For CrB (Cmcm), the task is to locate the strain along [010] under uniaxial stress that gives a minimum optical phonon frequency of 280 cm⁻¹, with a tolerance of 1 cm⁻¹. The runs are done with r2SCAN in VASP 6.6.1. It is worth keeping in mind that the runs are limited to a fixed set of settings, namely -2, -1, 0, +1 and +2 %.

We start at 0 % and obtain 285 cm⁻¹. This value lies above the target. One run alone does not tell us in which direction to go, so we try +2 % next and obtain 275 cm⁻¹. The linear estimate from the last two runs is about +1.0 %. The nearest available setting is +1 %, and there the value is 280 cm⁻¹. This meets the target. The setting sought is +1 %, with 280 cm⁻¹, found after three runs.

Each run mentioned above appears in the table that follows, in the sequence in which it was carried out.

```
strain (%)  min. optical phonon at Γ (cm⁻¹)
0                                       285
2                                       275
1                                       280
```